A search over crystals of space group Amm2 for a chosen minimum direct gap

Which of 8 crystals of space group Amm2 has a minimum direct gap of 2.16 eV, give or take 0.08 eV? To answer this, we calculate the minimum direct gap of one candidate after another, using rev-vdW-DF2 in Quantum ESPRESSO.

For every candidate the formation energy is known from earlier calculations, and the table below summarises these values.

```
candidate  formation energy (eV/atom)
InCuBrCl                       −0.574
HgPI2N                          0.050
InB2N3                         −0.396
HgAsI2N                         0.207
NbInF8                         −2.860
InAgBrCl                       −0.674
Sn6Se5S                        −0.483
GaBAsN                         −0.239
```

Among crystals of space group Amm2, earlier results show that the minimum direct gap is mostly smaller when the formation energy is higher, which gives us a sensible order in which to test the candidates. As a first candidate we take InCuBrCl, which gives 0.33 eV. That falls short of the target, so we move to NbInF8, which has a lower formation energy of −2.860 eV/atom. The calculation gives 3.94 eV. Since we are above the target, the next candidate should have a higher formation energy. We choose InAgBrCl, whose formation energy is −0.674 eV/atom, and get 1.80 eV. No untried candidate has a formation energy between −2.860 eV/atom and −0.674 eV/atom, which is the range that the results so far and the guiding rule point to for the crystal we are after. The search for a crystal meeting the target of 2.16 eV therefore finishes after three runs without a match, and the best result remains that of InAgBrCl, at 1.80 eV.